At which biaxial strain in the (0001) plane does AlGaIn2N4 (P3m1) have a mean nearest-neighbour distance of 1.991 Å, to within 0.001 Å? Calculations with PBEsol in VASP are used to answer this. The available settings are -1.6, -0.8, 0, +0.8 and +1.6 %, and runs at settings in between are not possible.

Starting at 0 %, the calculation gives 1.981 Å. Our value at this stage is too low, and stretching a crystal usually moves its atoms apart. The next setting is therefore +0.8 %, with a result of 1.986 Å. Using a straight line through the two latest results gives about +1.60 %, and the run at +1.6 %, the nearest setting, gives 1.991 Å. That is close enough to 1.991 Å, and the search stops after three runs.